**Screening crystals that contain silicon by minimum optical phonon frequency**

Goal: among 12 crystals that contain silicon, one with a minimum optical phonon frequency of 122 cm⁻¹, within 10 cm⁻¹. Candidates run one by one with PBE in CP2K. Each candidate already has a calculated bulk modulus, listed below.

```
candidate              bulk modulus (GPa)
SiGePb2 (R3m)                        38.0
SiC (Imm2)                          181.9
SiPb3 (R3m)                          31.7
Sc3AlSi (Pm-3m)                      61.2
GeSiC2 (P-4m2)                      191.2
GaAgSi (half-Heusler)                68.6
Ta2SiGe (Pmm2)                      173.1
NiPtSi (half-Heusler)               186.9
HgSiPN (P3m1)                        86.2
SiSn3O8 (R-3)                       193.0
CoPt2Si6 (I4/mmm)                   155.8
NiPtSiGe (P4mm)                     148.1
```

Earlier results for crystals that contain silicon show that those with a higher bulk modulus mostly have a higher minimum optical phonon frequency. This guides the choice.

Run 1 is HgSiPN, with minimum optical phonon frequency at 66 cm⁻¹.

That is too low, so the next candidate has a higher bulk modulus: NiPtSiGe, with 148.1 GPa. It gives 78 cm⁻¹.

The result is too low, so SiC follows, its bulk modulus higher at 181.9 GPa. Result 313 cm⁻¹.

The last two results, joined by a straight line, reach the target at a bulk modulus of approximately 154.4 GPa. The next candidate is therefore CoPt2Si6 (155.8 GPa), giving 80 cm⁻¹.

Linear estimate from the last two results: bulk modulus about 160.5 GPa. Closest remaining is Ta2SiGe, at 173.1 GPa, giving 122 cm⁻¹.

This crystal lies within tolerance of the target, and the search is complete.